For SnF2 (P4_12_12), the question is which share of Sn replaced by Ge brings the lattice parameter a to 5.2291 Å, within 0.0050 Å. Runs with PBE in CP2K 2026.2 settle it. We are restricted to the settings 0, 25, 50 and 75 %, since these are the only ones for which calculations can be run.

A first calculation at 50 % yields 5.1907 Å.

The value is too low. Since one run alone does not show which way to go, we make a second at 25 %, which gives 5.2289 Å. The result meets the target of 5.2291 Å within the tolerance, which ends the search after two runs.